Screening crystals that contain aluminium for one particular minimum direct gap

The task is to find, among 16 crystals that contain aluminium, one with a minimum direct gap of 3.5 eV, give or take 0.2 eV. Each candidate is calculated in turn with PBE+D3(BJ) in Quantum ESPRESSO 7.5. The geometries used here were relaxed in advance with PBEsol. Each candidate comes with a known mean atomic mass:

| candidate | mean atomic mass (u) |
|---|---|
| AlGa2In3N6 (P3m1) | 50 |
| Al2SnO5 (Cmcm) | 32 |
| Al2Se3 (Cc) | 58 |
| Al2In3P5 (R3m) | 55 |
| GaAlSb2 (P3m1) | 85 |
| Al2InSb2As (I-4m2) | 81 |
| AlAsO4 (I-4) | 28 |
| AlCuSe2 (I-42d) | 62 |
| Al2AsP (Pmn2_1) | 40 |
| AlN (rock salt) | 20 |
| AlN (NiAs type) | 20 |
| AlInO3 (R32) | 38 |
| AlGa2InO6 (Cm) | 38 |
| AlInSe3 (R32) | 76 |
| GaAlN2 (R3m) | 31 |
| Al3In2As5 (R3m) | 69 |

The choice of candidates draws on a trend seen in crystals that contain aluminium. There, a higher mean atomic mass mostly goes with a smaller minimum direct gap. The first calculation is for GaAlSb2. It yields 0.2 eV. This is below the target. A candidate with a lower mean atomic mass should help, and AlGa2In3N6 has one, at 50 u. Its result is 0.3 eV. The result falls short. We turn to a crystal with a lower mean atomic mass: AlN (rock salt), at 20 u. Its result is 5.7 eV. Drawing a straight line through the last two results suggests a mean atomic mass of about 32 u. Next is Al2SnO5, which comes nearest with 32 u. It returns 3.4 eV. This crystal is the one the search was looking for.